At which biaxial strain in the (001) plane does KFeSe2 (C2/c) have a volume per atom of 26.47 Å³, within 0.10 Å³? The calculations below, done with PBE in VASP, answer this. Settings other than -3, -1.5, 0, +1.5 and +3 % cannot be run.

Run one, at 0 %: 27.74 Å³.

The value so far is too high. Since stretching a crystal usually gives it more volume, the next run was -3 %, which gave 26.46 Å³. That is close enough to 26.47 Å³, so no further runs are needed.